# Searching crystals of space group C2/m for a specified electronic permittivity

Among 10 crystals of space group C2/m, one with an electronic permittivity of 6.18 to within 0.10 is sought. Candidates are calculated one after another, using PBEsol in the unnamed plane-wave code.

Values of band gap for the candidates, as obtained in earlier calculations, are collected below.

```
candidate,band gap (eV)
Ca2Mg4Te3S3,1.40
Zn2CdC3N6,2.09
La2GaAg3O6,2.07
Ba2Cu2O3,1.78
ZrSi4GeN8,1.33
YAl4N5,1.75
GaAlN2,1.73
Na3ClF2,4.87
LaNbO4,3.22
MgSb2O6,1.37
```

For crystals of space group C2/m, earlier results indicate that the electronic permittivity is mostly lower where the band gap is larger. This trend is used to select the next candidate.

The first candidate is Ba2Cu2O3, with a calculated electronic permittivity of 4.65. With the value too low, the next choice is ZrSi4GeN8, whose band gap of 1.33 eV is smaller. The calculation gives 6.83. The last two results, taken on a straight line, reach the target at a band gap of approximately 1.46 eV. The candidate closest to this value is Ca2Mg4Te3S3 (1.40 eV), for which the result is 6.74. Since the value exceeds the target, the search moves to a larger band gap and takes YAl4N5 (1.75 eV). Its result is 6.50. With a target of 6.18, the search yields no match after four runs. The results and the guiding rule indicate a band gap between 1.75 eV and 1.78 eV for the wanted crystal, but the untried candidates all lie outside this interval. The result nearest to it was that of YAl4N5, 6.50.